To locate the strain along [0001] under uniaxial stress that brings the mean nearest-neighbour distance of Zn3CdTe4 (P3m1) to 2.712 Å (tolerance 0.001 Å), we carried out a series of PBE calculations with CP2K 2026.2. Calculations are available only at the following settings: 0, +0.5, +1 and +1.5 %.

We began at 0 %, which yields 2.706 Å. Because stretching a crystal usually moves its atoms apart, a value that is too low indicates on which side the target lies. The next run was therefore made at +1 % and yielded 2.718 Å. A linear estimate from the last two results places the target near +0.50 %. At the closest available setting, +0.5 %, we obtain 2.712 Å. This agrees with the target of 2.712 Å within the tolerance, and the search ends after three runs.